Matching a desired mean nearest-neighbour distance across crystals that contain sodium

The question here is which of 14 crystals that contain sodium has a mean nearest-neighbour distance of 2.508 Å, within 0.040 Å, with the mean nearest-neighbour distance calculated for one candidate at a time at the r2SCAN level in GPAW. Each candidate's mean atomic mass, known from the outset, is collected in the table that follows.

| candidate | structure | mean atomic mass (u) |
|---|---|---|
| Na2ZnHgH6 | Fm-3m | 31.8 |
| Na3TaS4 | I-43m | 47.3 |
| Na4PtRuSb4 | C2/m | 87.5 |
| NaLiHg | P-6m2 | 76.8 |
| NaAu3 | Fm-3m | 153.5 |
| Na3ScCl4F2 | I4/mmm | 29.4 |
| NaSbTeSe | P2/m | 87.8 |
| NaAuAs | P6_3/mmc | 98.3 |
| CsK3Na4Se4 | P-43m | 54.8 |
| NaZnSb | P4/nmm | 70.0 |
| NaSrCO3F | P-6m2 | 27.1 |
| NaAlTe2 | I-42d | 76.3 |
| NaCuBr2 | R-3m | 61.6 |
| NaGaSe2 | I-42d | 62.7 |

Earlier results for crystals that contain sodium show that those with a higher mean atomic mass mostly have a larger mean nearest-neighbour distance, and this trend guided the choice of candidates.

The first candidate is Na2ZnHgH6, whose mean nearest-neighbour distance comes out as 1.994 Å. Since the target is undershot, the next candidate is NaLiHg, whose mean atomic mass is higher at 76.8 u, and it returns 2.996 Å. A straight line through the last two points indicates a mean atomic mass of about 54.9 u, and CsK3Na4Se4, whose mean atomic mass of 54.8 u is the nearest among the rest, returns 3.174 Å. Against expectation, CsK3Na4Se4 takes the search further from the target, showing that the mean atomic mass does not account for everything. As the result exceeds the target, the search turns to a crystal with a lower mean atomic mass, namely Na3TaS4 (47.3 u), and obtains 2.524 Å. The calculation for Na3TaS4 gives 2.524 Å, which meets the target, so four runs suffice.